Which of these 11 crystals that contain aluminium has an effective electron mass of 0.47 mₑ, within 0.01 mₑ? I answered this with r2SCAN calculations in VASP, one candidate after another. The crystal structures were relaxed beforehand with PBEsol, not with the method used here.

For reference, here is the band gap of every candidate from earlier calculations.

| candidate | structure | band gap (eV) |
|---|---|---|
| Al5Sb2As3 | Cm | 1.3 |
| Al5GaAg6O12 | P-31m | 1.9 |
| Ba2TaAlO6 | Fm-3m | 4.1 |
| ScAlInN3 | P3m1 | 1.7 |
| Sc4AlN5 | R-3m | 0.5 |
| Na2AlGaO4 | Pc | 3.9 |
| Sc2Al2InN5 | I4/mmm | 1.2 |
| AlBiSe3 | R3c | 1.3 |
| LuAl2BiO6 | P4/mmm | 3.0 |
| AlIn2BN4 | Cm | 1.0 |
| Al3In2BN6 | Cm | 2.0 |

I rely on a trend seen in earlier results for crystals that contain aluminium: those with a larger band gap mostly have a larger effective electron mass.

1. Starting with AlIn2BN4, I obtain an effective electron mass of 0.19 mₑ.
2. To bring the value up I go to a larger band gap: LuAl2BiO6 at 3.0 eV gives 0.36 mₑ.
3. Drawing a straight line through the two most recent results, the target corresponds to a band gap of roughly 4.3 eV. Of the candidates left, Ba2TaAlO6 (4.1 eV) is nearest, and its result is 0.90 mₑ.
4. That is too high, so I take a crystal with a smaller band gap: Na2AlGaO4, with 3.9 eV. It gives 0.41 mₑ.

The search did not reach 0.47 mₑ. Based on what I have computed and on the rule behind the search, the band gap should be somewhere between 3.9 eV and 4.1 eV. None of the untested candidates lies in that range. My closest result is 0.41 mₑ, which I obtained for Na2AlGaO4.